# Finding the share of Au replaced by In that gives Au (bcc) a chosen density of states near the Fermi level

For Au (bcc), the density of states near the Fermi level should reach 0.274 states/eV per atom, within 0.004 states/eV per atom. The task is to find the share of Au replaced by In at which this happens. Each run is a WC calculation in SIESTA 5.4.2. Results can be computed for 0, 25, 50, 75 and 100 %, but not for any other setting.

A first run is made at 100 %. It gives 0.493 states/eV per atom. A value above the target at the end of the range leaves only one direction open. The run with 75 % comes next and gives 0.408 states/eV per atom. Following a straight line through the last two points, the target lies near 36 %. The next run is therefore at 25 %. It gives 0.286 states/eV per atom. The value moved toward the target, but it did not reach it. So I went further, to 0 %. The result is 0.275 states/eV per atom. The target of 0.274 states/eV per atom is met within the tolerance. The search took four runs.